For 16 crystals that contain niobium, the task is to find one whose minimum direct gap equals 2.933 eV within 0.080 eV, by calculating the minimum direct gap of single candidates in FLEUR with PW91. Prior to these calculations, the structures had been relaxed using PBEsol.

For guidance, the mean atomic mass of every candidate, known in advance, is tabulated below.

```json
[
  {"candidate": "KNbO3", "structure": "cubic perovskite", "mean atomic mass (u)": 36.0},
  {"candidate": "YNbO4", "structure": "P2/c", "mean atomic mass (u)": 41.0},
  {"candidate": "LiNbO3", "structure": "R-3c", "mean atomic mass (u)": 29.6},
  {"candidate": "K2NbBiO6", "structure": "Fm-3m", "mean atomic mass (u)": 47.6},
  {"candidate": "AgNbO3", "structure": "cubic perovskite", "mean atomic mass (u)": 49.8},
  {"candidate": "RbNbO3", "structure": "Amm2", "mean atomic mass (u)": 45.3},
  {"candidate": "NbCu3Se3S", "structure": "R3m", "mean atomic mass (u)": 69.1},
  {"candidate": "KNbO3", "structure": "Amm2", "mean atomic mass (u)": 36.0},
  {"candidate": "NaLiNb2O6", "structure": "R3", "mean atomic mass (u)": 31.2},
  {"candidate": "NbAlO4", "structure": "P2/c", "mean atomic mass (u)": 30.6},
  {"candidate": "Li2NbBiO6", "structure": "R-3", "mean atomic mass (u)": 41.2},
  {"candidate": "LaNbO4", "structure": "P-4m2", "mean atomic mass (u)": 49.3},
  {"candidate": "NaNbO3", "structure": "Amm2", "mean atomic mass (u)": 32.8},
  {"candidate": "Na2NbBiO6", "structure": "R-3", "mean atomic mass (u)": 44.4},
  {"candidate": "LuNbO4", "structure": "P-4m2", "mean atomic mass (u)": 55.3},
  {"candidate": "LiNbO3", "structure": "cubic perovskite", "mean atomic mass (u)": 29.6}
]
```

For crystals that contain niobium, earlier results indicate that the minimum direct gap is mostly smaller where the mean atomic mass is higher. The candidates are chosen on this basis.

1. Starting with KNbO3 (Amm2), a value of 2.817 eV was obtained.
2. Being below the target, the result points to a lower mean atomic mass. For NaNbO3 (mean atomic mass 32.8 u), the calculation gave 2.978 eV.

This is within the tolerance of the target, so this crystal is the one sought, and the search was ended after two runs.